The goal was to identify which of 13 crystals of space group Cmmm has a maximum zone-centre phonon frequency without LO shift of 160.8 cm⁻¹ to within 20.0 cm⁻¹. For this purpose, the maximum zone-centre phonon frequency without LO shift was calculated with SevenNet-l3i5 in SevenNet, one candidate after another.

Earlier calculations provide the mean nearest-neighbour distance for each candidate, and these values are collected in the following table.

| candidate | mean nearest-neighbour distance (Å) |
|---|---|
| PtMoSe4 | 2.5329 |
| RbKFe4As4 | 2.5703 |
| TiTeO4 | 2.0214 |
| Co3PdSi8 | 2.3139 |
| GaCuF4 | 1.9647 |
| Ge4TeSe3 | 2.8496 |
| Ba3HfSn2O9 | 2.2625 |
| AgIr | 2.7355 |
| Hf4CN | 2.2534 |
| Mg3ZnF8 | 2.0179 |
| ZrGeO4 | 1.9624 |
| Co3PtSi8 | 2.3141 |
| Zr2VWO8 | 2.0264 |

For crystals of space group Cmmm, a larger mean nearest-neighbour distance has mostly been found alongside a lower maximum zone-centre phonon frequency without LO shift in earlier results, which informed the order in which candidates were examined.

We began with TiTeO4, for which the calculation yields 625.7 cm⁻¹. This is above the target, so we turned to a crystal with a larger mean nearest-neighbour distance, namely AgIr (2.7355 Å), which gives 169.5 cm⁻¹. This candidate is accordingly the crystal in question, which brought the search to an end.